Here the question is at what share of S replaced by Br the lattice parameter a of ZnS (zinc blende) comes to 5.530 Å within 0.009 Å, and it is answered by PET-OMAD-S calculations run in UPET. Runs are restricted to 0, 6.25, 12.5 and 25 %.

Starting at 0 %, the calculation yields 5.358 Å. At the outermost setting the value already fell short of the target, which leaves settings on one side only. Of these, 6.25 % is run next, with a result of 5.392 Å.

The linear estimate based on the last two runs is about 31.6 %. Running at the nearest available setting, 25 %, yields 5.535 Å. This lies within the tolerance, so the search ends here.